Tuning the strain normal to the plane of MnSnO3 (R3c) by biaxial strain in the (0001) plane

The aim was to find the biaxial strain in the (0001) plane at which MnSnO3 (R3c) has a strain normal to the plane of 2.12 %, to within 0.20 %, using SevenNet-l3i5 calculations in SevenNet 0.13.0. Calculations are available only at -2, -1, +1 and +2 %, so the answer is limited to these settings.

The first run, at -1 %, gives 1.06 %. It is known that a crystal that is stretched in a plane usually gets thinner across it. As the value so far is too low, the search turned to -2 %, where the result was 2.15 %. With this the target of 2.12 % is met within the tolerance, and the search is complete. To reach exactly 2.12 %, the interpolated setting would be about -1.97 %.